**Which biaxial strain in the (010) plane gives Si5GeN8 (Pm) the band gap we want**

Using RPBE in SIESTA 5.4.2, we look for the biaxial strain in the (010) plane at which Si5GeN8 (Pm) reaches a band gap of 4.12 eV, allowing 0.02 eV either way. We relaxed the structures with LDA first and then ran the calculations on them. Runs can only be done at the following settings: 0, +0.8, +1.6 and +2.4 %.

The first result, at +2.4 %, is 3.77 eV.

The first run already used the setting at one end of the range, and the result came out too low. That leaves only the settings on one side, so the next run uses +1.6 %, which gives 3.95 eV.

The last two runs, joined by a straight line, point to about +0.84 %. So we take +0.8 %, the closest available setting, which gives 4.11 eV.

This is close enough to the target of 4.12 eV, which ends the search after three runs.

For reference, this is the full list of runs, oldest first:

```
strain (%)  band gap (eV)
2.4                  3.77
1.6                  3.95
0.8                  4.11
```